# Adjusting biaxial strain in its plane to reach a target film height in Bi2Sb2Te3Se3 (single layer)

Target for this search: a film height of 7.521 Å for Bi2Sb2Te3Se3 (single layer), within 0.010 Å, set by choosing the biaxial strain in its plane. The runs are done with LDA in CP2K 2026.2. We can run the calculations at -1.6, -0.8, 0, +0.8 and +1.6 %, and at no other settings.

The search begins at 0 %, which gives 7.585 Å. As the value is above the target and the direction is not yet known, a run at +1.6 % follows. The result is 7.459 Å.

Following a linear estimate from the last two results, the target lies near +0.81 %, so the next run is at +0.8 %. It gives 7.522 Å. The search is complete after three runs, since the value meets the tolerance.